Point defects in crystals that contain aluminium with a prescribed substitution energy

Among 12 point defects in crystals that contain aluminium, the one sought has a substitution energy of 7.604 eV, allowing 0.300 eV. Its substitution energy is obtained candidate by candidate with r2SCAN+rVV10 in the unnamed code. From earlier calculations, the change in volume per atom of every candidate is already known:

```
candidate	crystal structure	defect	change in volume (%)
MgAl2O4	Cmcm	As-doped, cell of 70 atoms	1.93
AlN	zinc blende	Sb-doped, cell of 54 atoms	2.59
Al3Ga4As5P2	R3m	Fe-doped, cell of 42 atoms	-0.05
ScAlN2	P-3m1	Hf-doped, cell of 48 atoms	0.16
AlCuPt2	P4/mmm	Ni-doped, cell of 32 atoms	-0.22
AlPd	CsCl type	Au-doped, cell of 32 atoms	0.70
TiAlCu2	Heusler	Ag-doped, cell of 32 atoms	1.47
AlNi7	Fm-3m	Cd-doped, cell of 32 atoms	1.69
Al3Cu2	P-3m1	Zn-doped, cell of 30 atoms	1.03
AlGa7Se5S3	P3m1	In-doped, cell of 48 atoms	0.84
AlAgO2	P6_3/mmc	Tl-doped, cell of 32 atoms	5.58
Al4RhRu3	Im-3m	Ni-doped, cell of 32 atoms	-0.61
```

Among point defects in crystals that contain aluminium, a larger change in volume per atom has mostly gone with a higher substitution energy in earlier results, and the search uses this to choose.

Starting with In-doped AlGa7Se5S3 gives 0.113 eV.

Since the result falls short of the target, Tl-doped AlAgO2 follows, its change in volume per atom being larger at 5.58 %. The result is 8.512 eV.

Since the result exceeds the target, Sb-doped AlN follows, its change in volume per atom being smaller at 2.59 %. The result is 7.959 eV.

Too high a value calls for a smaller change in volume per atom. The candidate As-doped MgAl2O4, with 1.93 %, is calculated next and gives 7.529 eV.

Here the crystal that was looked for is found, and no further candidates are needed.